Here the question was which of 11 crystals that contain ruthenium reaches a mean nearest-neighbour distance of 2.6272 Å, to within 0.0300 Å. The candidates were done one after another with PBEsol in SIESTA 5.4.2.

What we did know from the start is the mean atomic mass of each crystal:

```
candidate,structure,mean atomic mass (u)
Ta2Ru,I4/mmm,154
MgRuO3,R-3,35
Ti2RuBiO6,R3,50
RuMo2Si6,P-3m1,51
Zr3HfRu2N6,P-3m1,62
Ru3Mo,Imm2,100
TaRu2W,Pmmm,142
RuWO4,Cmmm,58
Ti2RuMo,P4/mmm,73
RhRu,C2,102
Ru2SnPbO6,P4/mmm,62
```

Among crystals that contain ruthenium, a higher mean atomic mass has mostly gone with a larger mean nearest-neighbour distance in earlier results. I used that to guide the choice. The search begins with Ru2SnPbO6. Its mean nearest-neighbour distance is 2.1184 Å. The value is too low. Going to a higher mean atomic mass leads to TaRu2W at 142 u, which gives 2.7231 Å. Too high, so the next choice is a crystal whose mean atomic mass is lower. That is RhRu, at 102 u, and it comes out at 2.6406 Å. With 2.6406 Å, RhRu is close enough to 2.6272 Å. That makes three runs altogether.